### Ni2SiGe (Pmn2_1): solving for the biaxial strain in the (010) plane at a given in-plane stress

We want the biaxial strain in the (010) plane at which Ni2SiGe (Pmn2_1) has an in-plane stress of 4.357 GPa, to within 0.400 GPa. The runs use PBEsol in VASP. The available settings are -2, -1, +1 and +2 %. There are no runs at any other setting.

The first calculation, at -1 %, yields -2.506 GPa.

We know that more stretching needs more tensile stress. With the current value too low, that points to +1 %, and the run there gives 2.467 GPa.

On a straight line through the last two results, the target sits at about +1.8 %. At +2 %, the nearest setting, we get 4.592 GPa.

That meets the target of 4.357 GPa within the tolerance, which ends the search.